The question is which of 11 crystals with the Heusler structure has a minimum optical phonon frequency within 5.0 cm⁻¹ of 81.9 cm⁻¹. PBE calculations in VASP are done for one candidate at a time.

The table below lists the mean nearest-neighbour distance of each candidate, taken from earlier calculations.

\begin{tabular}{lr}
\hline
candidate & mean nearest-neighbour distance (Å) \\
\hline
KTl2Bi & 3.5402 \\
MgInPd2 & 2.8112 \\
LiMg2Pt & 2.7817 \\
TiZn2Co & 2.5923 \\
LiAl2Pd & 2.6432 \\
Ga2AgAu & 2.8661 \\
Al2NiRu & 2.5537 \\
Ru2ReSi & 2.6237 \\
Ag2PdSn & 2.8814 \\
TaAgIr2 & 2.7483 \\
NbAlW2 & 2.7639 \\
\hline
\end{tabular}

For crystals with the Heusler structure, earlier results indicate that the minimum optical phonon frequency is mostly lower when the mean nearest-neighbour distance is larger. This rule guided the next choice.

The first calculation is for LiAl2Pd and gives 188.8 cm⁻¹. The value exceeds the target. Next is Ag2PdSn, whose mean nearest-neighbour distance is larger, at 2.8814 Å. The result is 91.7 cm⁻¹. The result is too high, so a crystal with a larger mean nearest-neighbour distance is chosen next: KTl2Bi, with 3.5402 Å. It gives 51.9 cm⁻¹. Based on the results and the rule used to guide the search, the crystal sought should have a mean nearest-neighbour distance between 2.8814 Å and 3.5402 Å. None of the remaining candidates falls within these limits, so the search was stopped. The nearest value came from Ag2PdSn (91.7 cm⁻¹).